The task is to identify which of 12 films with (100) faces reaches an ionisation energy of 4.9 eV within 0.1 eV. Calculations with LDA in VASP treat one candidate at a time. The structures were taken from an earlier relaxation with PBE.

The following table reports the band gap of each candidate from earlier calculations.

```
candidate       crystal structure             film  band gap (eV)
MgSiN2(100)                Pna2_1           13.3 Å           2.19
Si5Ge(100)                   Imm2  5.8 Å, H-capped           1.37
SiGe2(100)                 Pmn2_1  8.0 Å, H-capped           1.15
TaSi2BiO8(100)              I-4m2           10.3 Å           2.26
AlB2N3(100)                  Imm2            8.2 Å           2.34
Y2ScInN4(100)               I-4m2            9.6 Å           1.05
AlIn2As3(100)               I-4m2            4.3 Å           1.45
SiGe2Pb(100)               Pmn2_1            4.2 Å           0.40
CdBiS2Br(100)                C2/m           13.2 Å           0.71
La4Y2O9(100)                 C2/m           13.5 Å           1.65
GaInSbAs(100)                Pmm2           10.9 Å           0.33
LiLaTiO4(100)              P4/nmm            9.4 Å           2.16
```

Within films with (100) faces, earlier results link a larger band gap to a higher ionisation energy in most cases. The candidates are chosen accordingly.

First, AlIn2As3(100) is calculated, giving an ionisation energy of 5.4 eV. This result is too high, so the next candidate has a smaller band gap: Y2ScInN4(100), with 1.05 eV. It gives 4.0 eV. A linear estimate from the last two results puts the target near a band gap of 1.31 eV. The nearest remaining candidate is Si5Ge(100) (1.37 eV), which yields 4.9 eV. This crystal fulfils the condition, which concludes the search.